Searching crystals that contain cadmium for a wanted transverse speed of sound

Using Stillinger-Weber in LAMMPS, we calculate the transverse speed of sound of 11 crystals that contain cadmium one by one until we find a transverse speed of sound of 2.679 km/s within 0.040 km/s. Previous calculations have already given the mean nearest-neighbour distance of all candidates, summarised below.

| candidate | mean nearest-neighbour distance (Å) |
|---|---|
| CdZnS2 (I-42d) | 2.401 |
| Cd2HgSeS2 (P3m1) | 2.543 |
| Zn3Cd2TeS4 (R3m) | 2.432 |
| Zn2CdHgS4 (Cm) | 2.387 |
| ZnCd4HgSe5S (P1) | 2.531 |
| Zn2Cd3TeSeS3 (P1) | 2.468 |
| Cd4TeSeS2 (P3m1) | 2.574 |
| Cd5HgSe6 (P31m) | 2.621 |
| ZnCd2Hg3Te6 (P1) | 2.736 |
| ZnCdSe2 (Pmc2_1) | 2.499 |
| Cd4Hg2Te4SeS (C2) | 2.687 |

For crystals that contain cadmium, earlier results suggest a simple rule: a larger mean nearest-neighbour distance usually means a lower transverse speed of sound. We let this rule steer the search.

1. We start with Zn2Cd3TeSeS3 and obtain 2.522 km/s.
2. With the value too low, the next choice is Zn3Cd2TeS4, which has a smaller mean nearest-neighbour distance of 2.432 Å and gives 2.683 km/s.

That makes it the crystal we set out to find.